## Adjusting share of N replaced by O to reach a chosen lattice parameter a in MgSnN2 (P3m1)

This search varies the share of N replaced by O for MgSnN2 (P3m1). The target lattice parameter a is 3.48 Å, within 0.01 Å. Each run is a calculation with PBE+D3(BJ) in SIESTA. Runs are possible only at 0, 5.56, 12.5 and 25 %.

First run at 0 %. Result: 3.45 Å. The first run used a setting at one end of the range. Its value was too low. Only settings on one side remain. The next run uses 12.5 %. It gives 3.50 Å. A linear estimate from the last two runs gives about 7.5 %. The run is made at 5.56 %, the nearest setting. Result: 3.48 Å. This matches 3.48 Å within the tolerance. The search stops after three runs.